### Choosing among crystals of three elements by their minimum optical phonon frequencies

Problem: find a crystal among 14 crystals of three elements with a minimum optical phonon frequency of 83 cm⁻¹, within 4 cm⁻¹. Method: calculate the minimum optical phonon frequency with PET-OMat-S in UPET, candidate by candidate. For each candidate the bulk modulus is already known from earlier calculations:

| candidate | bulk modulus (GPa) |
|---|---|
| AlNiCu (P3m1) | 134 |
| Al4RhRu3 (Im-3m) | 194 |
| AlCoCu2 (R-3m) | 139 |
| CuAgSn2 (P-3m1) | 59 |
| MgCoO2 (R3m) | 118 |
| CsKAu2 (P4/mmm) | 12 |
| TiAl2Co (Pmn2_1) | 127 |
| Cd2TeSe (R3m) | 39 |
| SrMn2O4 (I4_1/a) | 99 |
| TaNbSb2 (Cm) | 131 |
| CoNiPt (I4mm) | 191 |
| B4PN3 (P-43m) | 281 |
| Mg3Ag2Te4 (P-43m) | 38 |
| Co3Ni2Si10 (I4/mmm) | 155 |

In crystals of three elements, as earlier results show, the minimum optical phonon frequency is mostly higher where the bulk modulus is higher. This points to which candidate to take.

The first candidate is CoNiPt, with a minimum optical phonon frequency of 131 cm⁻¹. To bring the value down, we pick a crystal whose bulk modulus is lower: Co3Ni2Si10, at 155 GPa. The result is 85 cm⁻¹. This is the crystal we were looking for, so the search ends here.